At which biaxial strain in the (10-10) plane does the density of InSb (wurtzite) come to 5.24 g/cm³, within 0.01 g/cm³? Calculations with PBE in VASP 6.6.1 answer this. Runs are available only at the following settings: -1, 0, +1 and +2 %.

The first calculation is done at 0 % and comes out at 5.38 g/cm³. The value so far is too high. Since stretching a crystal usually lowers its density, the next setting to try is +1 %, and it gives 5.31 g/cm³.

A linear estimate based on the last two runs suggests +2.0 %. Since +2 % is the nearest setting available, that is where the next run goes. It gives 5.24 g/cm³. That falls within the tolerance, which completes the search in three runs.

The table below lists all of these runs in the order in which they were made.

| strain (%) | density (g/cm³) |
|---|---|
| 0 | 5.38 |
| 1 | 5.31 |
| 2 | 5.24 |